The aim is the biaxial strain in the (0001) plane giving VN (NiAs type) a minimum optical phonon frequency of 255.7 cm⁻¹, within 1.0 cm⁻¹, found by PET-OMat-S calculations in UPET 0.3.1. Results are available solely for -1, -0.5, 0, +0.5 and +1 %.

The first run, at +1 %, gives 240.7 cm⁻¹. Since the result at the extreme setting was already too low, the search continues on the one remaining side with 0 %, which gives 255.1 cm⁻¹. This meets the target within the tolerance and concludes the search.